Target volume per atom of CaF2 (fluorite) reached through the biaxial strain in the (110) plane

Calculations with LDA in CP2K 2026.2 are used to find the biaxial strain in the (110) plane at which CaF2 (fluorite) has a volume per atom of 12.912 Å³, to within 0.040 Å³. Calculations are available for -3, -1.5, 0, +1.5 and +3 % only.

The first calculation, at +3 %, results in 13.325 Å³.

The result is too high, and stretching a crystal usually gives it more volume. The next setting is therefore 0 %, for which 12.884 Å³ is obtained.

The target of 12.912 Å³ is met within the tolerance, and the search is stopped.

An interpolation between the runs gives about +0.19 % as the setting for exactly 12.912 Å³.